### A target band gap among crystals of space group P3m1

The search asks which of 15 crystals of space group P3m1 has a band gap of 6.211 eV, within 0.100 eV. The band gap is calculated with PBE0@PBE in GPAW 26.7.0, one candidate at a time. The geometries come from an earlier relaxation with r2SCAN and were kept as they were for the present calculations. The known mean atomic masses of the candidates are given in the table that follows.

```
candidate   mean atomic mass (u)
CdZnS2                        60
Zn5Hg3SeS7                    77
ZnS                           49
ZnCd2HgS4                     77
MgCdHgTe3                    120
ZnCd2HgSe4                   101
Cd2HgS3                       87
Al5BN6                        19
ZnCd2HgTe4                   125
Mg3Zn2CdO6                    34
SiC                           20
Zn3HgTe4                     113
AlIn2P3                       58
Cd3TeSe2                     104
MgCdHgS3                      72
```

The choice of candidates followed a trend seen in earlier results for crystals of space group P3m1, where a higher mean atomic mass mostly comes with a smaller band gap. The search starts with CdZnS2, whose band gap comes out at 2.913 eV. Since the value lies below the target, the search moves to a lower mean atomic mass and takes SiC (20 u), which yields 3.577 eV. To bring the value up, the search turns to Al5BN6, which has a lower mean atomic mass of 19 u. Its result is 6.237 eV. That result matches the target of 6.211 eV, so this crystal is the one that was sought.